Among 13 crystals of space group Pmmm, a crystal with a Young's modulus of 275 GPa, within 8 GPa, was sought. Candidates were calculated one after another using SevenNet-0 in SevenNet 0.13.0. The following values of mean nearest-neighbour distance, one per candidate, came from earlier calculations.

| candidate | mean nearest-neighbour distance (Å) |
|---|---|
| FeCoPd2 | 2.6568 |
| Co2Cu2AgAuSn2 | 2.7068 |
| ZrSiGeSnO8 | 1.9225 |
| BaSrZrTiO6 | 2.1893 |
| FeCoNi2 | 2.4535 |
| ZrNbO4 | 2.0739 |
| MnFe2Ni5 | 2.4542 |
| TiSi2SnO8 | 1.8457 |
| InCuAgIr | 2.7652 |
| CoCuAuSn | 2.7022 |
| Li2MgAg | 2.8012 |
| FeCoPt2 | 2.6485 |
| MnCoNi5Pt | 2.4770 |

Among crystals of space group Pmmm, a larger mean nearest-neighbour distance had mostly gone with a lower Young's modulus in earlier results, and the choice was guided by this.

1. Starting with MnCoNi5Pt, the result was 157 GPa.
2. Since the last result fell short of the target, ZrSiGeSnO8 was tried next, as its mean nearest-neighbour distance of 1.9225 Å was smaller. It gave 250 GPa.
3. Being too low, the value called for a crystal with a smaller mean nearest-neighbour distance. TiSi2SnO8, at 1.8457 Å, was chosen and gave 273 GPa.

This crystal was accepted as the one sought, which ended the search.